Calculations with r2SCAN in the unnamed code are used to find, among 10 crystals that contain indium, a crystal whose volume per atom equals 13.625 Å³ to within 0.600 Å³. Only one candidate is calculated at a time. The candidates are listed below together with their mean atomic masses, which are known in advance.

```
candidate     structure  mean atomic mass (u)
InAu          NiAs type                155.89
ScAl2InCd2O8         Pm                 40.47
Ta2In3             P4/m                141.27
ScAl6InN8            Cm                 27.11
InSn               C2/m                116.76
Ga2In3As2P3        Imm2                 72.67
Y3Sc2InN6          C2/m                 46.29
Li2GaInS4           I-4                 40.83
In2Se3           I4_1md                 93.31
InGeB          P6_3/mmc                 66.09
```

The choice of the next candidate was guided by earlier results for crystals that contain indium, according to which the volume per atom mostly rises with the mean atomic mass. The search is started with InSn, which gives 26.883 Å³. As the value exceeds the target, a candidate with a lower mean atomic mass is chosen, namely ScAl2InCd2O8 (40.47 u), which yields 12.024 Å³. From a linear estimate, a mean atomic mass of about 48.69 u is expected to give the target. The calculation is therefore performed for Y3Sc2InN6 (46.29 u), the closest remaining candidate, giving 13.298 Å³. This crystal is thus the one sought, and no further candidates were calculated. In total, three runs were made.